## Screening crystals of space group C2/m for a given mean nearest-neighbour distance

To find a mean nearest-neighbour distance of 2.586 Å, within 0.040 Å, among 10 crystals of space group C2/m, I ran MACE-MPA-0+D3(BJ) calculations in MACE for one candidate after another.

The mean atomic mass is already known for all candidates:

| candidate | mean atomic mass (u) |
|---|---|
| LaScO3 | 46 |
| LiNbO3 | 30 |
| LaAlCu2O4 | 45 |
| Bi4Sb2Te9 | 149 |
| SiGeSn | 73 |
| Mg3Zn2Be3S8 | 30 |
| HfSn2S6 | 68 |
| Cs2SnSe3 | 104 |
| In4Se3S | 91 |
| HgSiO3 | 55 |

Among crystals of space group C2/m, a higher mean atomic mass has generally gone together with a larger mean nearest-neighbour distance in earlier results. The selection here is guided accordingly.

Starting with Cs2SnSe3, the result is 2.865 Å. The value is too high. Moving to a lower mean atomic mass, the next candidate was SiGeSn, with 73 u, and it gave 2.442 Å. A linear estimate from the last two points places the target near a mean atomic mass of 84 u. The closest remaining candidate is In4Se3S, at 91 u, which yielded 2.612 Å. This crystal is therefore the one that was sought.